The aim was to find the biaxial strain in the (0001) plane at which the Fermi velocity of PdTe2 (CdI2 type) reached 7.23 ×10⁵ m/s within 0.02 ×10⁵ m/s. This was determined from PBEsol calculations in GPAW. The grid of settings comprised -0.8, 0, +0.8 and +1.6 % only.

The first run, at 0 %, gave 7.14 ×10⁵ m/s. The result fell short of the target. With only one point available, the direction of change was unknown, and a further run at -0.8 % gave 7.24 ×10⁵ m/s. This lay close enough to the target of 7.23 ×10⁵ m/s, and the search stopped after two runs. Between the runs, interpolation gave about -0.720 % as the setting for exactly 7.23 ×10⁵ m/s.